This search looks for the biaxial strain in the (001) plane that brings the mean nearest-neighbour distance of Ba3Ge4 (Cmmm) to 2.900 Å, with a tolerance of 0.001 Å, using PBEsol calculations run in GPAW 26.7.0. The available settings for this search are -1.5, -1, -0.5 and 0 %, so the answer has to be taken from these alone.

A first calculation at 0 % gives a value of 2.907 Å. Because stretching a crystal usually moves its atoms apart, a result that is too high tells us which side of the range to try next. We therefore choose −0.5 % and obtain 2.904 Å. From a straight line through the latest two values, the target falls at roughly −1.17 %. Running the nearest setting, −1 %, gives 2.900 Å. Since this matches the target of 2.900 Å within the tolerance, no further runs are needed.